We are looking for a crystal among 11 crystals with the rock-salt structure whose volume per atom is 16.54 Å³, to within 0.70 Å³. Each candidate is calculated with PBE in VASP, one after the other.

For each candidate we already know the mean atomic mass, as shown below.

```
candidate  mean atomic mass (u)
TlF                         112
CuI                          95
VI                           89
CO                           14
SmF                          85
BO                           13
TiAl                         37
TaSb                        151
BTe                          69
AlP                          29
SbBr                        101
```

Within crystals with the rock-salt structure, earlier results link a higher mean atomic mass to a larger volume per atom in most cases. This relation shapes the choice of candidates. The first candidate is SbBr, and its volume per atom comes out as 31.32 Å³. The target lies lower, so we went to a crystal with a lower mean atomic mass: BO, at 13 u, which gives 7.34 Å³. From a linear estimate through the last two points, the target corresponds to a mean atomic mass near 47 u. The closest candidate left is TiAl, at 37 u, which yields 18.51 Å³. A linear estimate from the two most recent results gives a mean atomic mass of about 33 u. The nearest remaining crystal is AlP, with 29 u, and it gives 16.27 Å³. This crystal is the one we were looking for, so the search stops here.